Which of 8 point defects in crystals that contain magnesium has a substitution energy of 0.9 eV, within 0.1 eV? To answer this, candidates are calculated one after another with HSE06 in VASP 6.6.1. Earlier calculations give the following values of distance to the site's neighbours for the candidates.

| candidate | crystal structure | defect | mean distance to neighbours (Å) |
|---|---|---|---|
| MgO | rock salt | Na-doped, cell of 32 atoms | 2.216 |
| MgTe | R3m | Se-doped, cell of 42 atoms | 2.617 |
| Mg2Si2AsP3 | C2 | Sb-doped, cell of 64 atoms | 2.632 |
| Mg3BN3 | P6_3/mmc | P-doped, cell of 56 atoms | 2.316 |
| MgHgTe2 | I-42d | As-doped, cell of 40 atoms | 2.573 |
| Mg8SiGe3 | Pm-3m | P-doped, cell of 24 atoms | 2.775 |
| Ba2MgAs2 | Cmc2_1 | Sr-doped, cell of 30 atoms | 3.277 |
| MgSe | zinc blende | Ge-doped, cell of 54 atoms | 2.705 |

Earlier results for point defects in crystals that contain magnesium show that those with a larger distance to the site's neighbours mostly have a lower substitution energy. This was used to guide the choice of the next candidate.

Sr-doped Ba2MgAs2 is calculated first, with a result of 0.0 eV. The value lies below the target. The next candidate, P-doped Mg8SiGe3, has a smaller distance to the site's neighbours of 2.775 Å and gives -0.4 eV. The result for P-doped Mg8SiGe3 moved away from the target, against the rule of thumb, so the distance to the site's neighbours is not all that counts. The search continues. Since the value is too low, the next candidate is As-doped MgHgTe2, with a smaller distance to the site's neighbours of 2.573 Å. Its result is 1.9 eV. The last two results give a linear estimate of about 2.661 Å for the distance to the site's neighbours. Among the candidates left, Sb-doped Mg2Si2AsP3 is closest with 2.632 Å, and its result is 0.9 eV. Sb-doped Mg2Si2AsP3 reaches the target with 0.9 eV, and the search stops after four runs.